To find the share of Ge replaced by Si giving BaZrAl4Ge4 (P2/m) a lattice parameter c of 7.256 Å (tolerance 0.004 Å), a series of MACE-MPA-0 calculations was carried out in MACE. The settings open to calculation are limited to 0, 25, 50, 75 and 100 %.

Starting at 75 %, the result is 7.224 Å. The result falls short of the target, and a second point is needed to see which way to go. At 50 % the value is 7.255 Å. This meets the target within the tolerance, so the search is complete after two runs.